Crystals of space group P4/mmm: selection by Young's modulus

Which of 10 crystals of space group P4/mmm has a Young's modulus of 241.02 GPa, within 7.00 GPa? To answer this, the Young's modulus is calculated for one candidate at a time with SevenNet-0 in SevenNet. The following table lists the formation energy of each candidate, known from earlier calculations.

```json
[
  {"candidate": "ZnFeCo2", "formation energy (eV/atom)": -0.0350},
  {"candidate": "TaNb2VN4", "formation energy (eV/atom)": -0.8965},
  {"candidate": "NaCaO2", "formation energy (eV/atom)": -1.8709},
  {"candidate": "BaHfAl2O6", "formation energy (eV/atom)": -2.8763},
  {"candidate": "Sr2TiBiO6", "formation energy (eV/atom)": -2.3935},
  {"candidate": "SrCaNb2O6", "formation energy (eV/atom)": -2.7342},
  {"candidate": "Ba2HfTiO6", "formation energy (eV/atom)": -3.2655},
  {"candidate": "La6MgInC2", "formation energy (eV/atom)": -0.2710},
  {"candidate": "ZnCdSn2O4", "formation energy (eV/atom)": -0.8837},
  {"candidate": "Ba2LiGaO4", "formation energy (eV/atom)": -2.1417}
]
```

Earlier results for crystals of space group P4/mmm show that those with a higher formation energy mostly have a lower Young's modulus, and this guides the choice.

1. First in line is ZnCdSn2O4. Its calculated Young's modulus is 68.71 GPa.
2. The value is below the target. Moving to a lower formation energy, the search turns to BaHfAl2O6 (-2.8763 eV/atom), which gives 243.40 GPa.

That crystal meets the target of 241.02 GPa, and the search stops here.